# Work function of Ta2AsP (P-6m2) as a function of thickness of a film with (11-20) faces

The question addressed is at which thickness of a film with (11-20) faces the work function of Ta2AsP (P-6m2) comes to 4.141 eV, within 0.020 eV. It is answered with revPBE calculations in SIESTA. The crystal structures had been relaxed beforehand with PBEsol. Calculations can be carried out at 5, 6.6, 8.3 and 10 Å and at no other settings.

At 5 Å, a value of 4.201 eV is obtained in the first run. The first run was made at one end of the available settings, and its value was too high. Only settings on one side remain, so 8.3 Å was run next. It gave 3.986 eV. Since the target falls between the values at 5 Å and 8.3 Å, the next run is made at 6.6 Å, between them. It gives 4.137 eV. The target of 4.141 eV is thereby met within the tolerance. No further runs are needed.

The runs are summarized in the following table in order of execution.

| thickness (Å) | work function (eV) |
|---|---|
| 5 | 4.201 |
| 8.3 | 3.986 |
| 6.6 | 4.137 |